## Finding a target minimum direct gap among crystals of three elements

This search goes through 11 crystals of three elements to find a minimum direct gap of 1.7 eV, within 0.1 eV. We calculate the minimum direct gap with LDA in PySCF 2.15.1 for one crystal at a time. PBE provides the relaxed crystal structures that these calculations start from.

The table below lists the mean atomic mass of each candidate, which is already known:

| candidate | structure | mean atomic mass (u) |
|---|---|---|
| ScGaN2 | P3m1 | 35.7 |
| In2SeS | Pmn2_1 | 85.2 |
| CdZnS2 | P-4m2 | 60.5 |
| LiLaO2 | P3m1 | 44.5 |
| LaAlO3 | P6_3/mmc | 42.8 |
| Ru2SiGe | P2_1 | 75.7 |
| Ge2SnTe3 | Cm | 107.8 |
| AlAgSe2 | I-42d | 73.2 |
| ZnCd3S4 | P-43m | 66.4 |
| SrTiO3 | cubic perovskite | 36.7 |
| LiAlO2 | P3m1 | 16.5 |

Earlier results for crystals of three elements show that those with a higher mean atomic mass mostly have a smaller minimum direct gap, and this guides the choice of the next candidate.

1. We begin with AlAgSe2 and obtain 0.7 eV.
2. This is too low, so the next candidate has a lower mean atomic mass: LaAlO3, with 42.8 u. It gives 3.2 eV.
3. A linear estimate from the last two results points to a mean atomic mass near 61.0 u. The closest remaining candidate is CdZnS2 (60.5 u), which yields 1.0 eV.
4. Joining the last two results by a straight line, we expect the target at a mean atomic mass of about 54.9 u. LiLaO2, at 44.5 u, lies nearest and gives 1.9 eV.

The results collected so far and the rule behind the search point to a mean atomic mass between 44.5 u and 60.5 u. The untried candidates do not reach into this window, so the search closes without a find. Of the crystals computed, LiLaO2 comes closest, with 1.9 eV.